Using PBE in VASP, the band gap is calculated for one candidate after another, in order to find which of 9 films that contain magnesium reaches 1.8 eV within 0.1 eV. The mean nearest-neighbour distance of each candidate is known from earlier calculations and is listed below.

```
candidate       crystal structure                     film  mean nearest-neighbour distance (Å)
MgCdS2(11-20)                R-3m                    3.8 Å                                 2.43
Mg6CdAu(0001)                   –  10 Å, Au at the surface                                 2.97
Ca2LiMg(110)              Heusler                    8.4 Å                                 3.34
La2MgTiO6(010)             P2_1/c                    5.7 Å                                 2.01
Mg2ZnO3(010)                 Immm                    6.4 Å                                 2.12
MgGeO3(100)                  C2/m                   11.6 Å                                 1.88
Mg4ZnS5(100)                 C2/m                    5.3 Å                                 2.30
Mg2TeSe(001)                    –  12 Å, Se at the surface                                 2.72
Mg3ZnO4(010)                 C2/m                    7.6 Å                                 2.05
```

The choice is guided by earlier results for films that contain magnesium: where the mean nearest-neighbour distance is larger, the band gap mostly takes a smaller value.

For Mg6CdAu(0001), the first candidate, the calculation gives 0.0 eV.

The value is too low. Taking Mg3ZnO4(010) next, whose mean nearest-neighbour distance is 2.05 Å and thus smaller, gives 1.3 eV.

To raise the result, the search moves to a smaller mean nearest-neighbour distance: MgGeO3(100), with 1.88 Å, gives 1.7 eV.

This crystal therefore satisfies the condition, and the search ends after three runs.